# Screening films that contain yttrium by surface energy

To find which of 12 films that contain yttrium reaches a surface energy of 1.85 J/m² (within 0.05 J/m²), I calculated candidates one after the other using PET-OMat-S in UPET. For each candidate, the mean nearest-neighbour distance is known from previous calculations:

| candidate | crystal structure | film | mean nearest-neighbour distance (Å) |
|---|---|---|---|
| Y3Ru(010) | Pnma | 13.6 Å | 2.8045 |
| YB2C2(101) | P4/mbm | 7.3 Å | 1.6924 |
| Ba2YTaO6(110) | Fm-3m | 12.0 Å | 2.1710 |
| YNbO4(010) | C2/c | 5.5 Å | 1.9354 |
| YSc3In2N6(100) | C2/m | 14.6 Å | 2.2123 |
| YCdPt(110) | I4mm | 5.2 Å | 2.8189 |
| BaYAs(100) | I4/mmm | 8.9 Å | 3.0808 |
| YAgPb(10-10) | P-62m | 6.5 Å | 2.9729 |
| YMg2(10-10) | P6_3/mmc | 15.6 Å | 3.1221 |
| NaYS2(11-20) | R-3m | 6.0 Å | 2.6885 |
| YIr2Si2(100) | I4/mmm | 6.0 Å | 2.5084 |
| YCrO3(001) | Pnma | 7.8 Å | 2.0297 |

Earlier results for films that contain yttrium show that those with a larger mean nearest-neighbour distance mostly have a lower surface energy, so I used that to guide the choice.

Starting with BaYAs(100), I got a surface energy of −0.05 J/m².

Since the result was too low, I moved to a crystal with a smaller mean nearest-neighbour distance, YB2C2(101) (1.6924 Å), and got 1.83 J/m².

That matches the target of 1.85 J/m², so the search among the crystals ended here after two runs.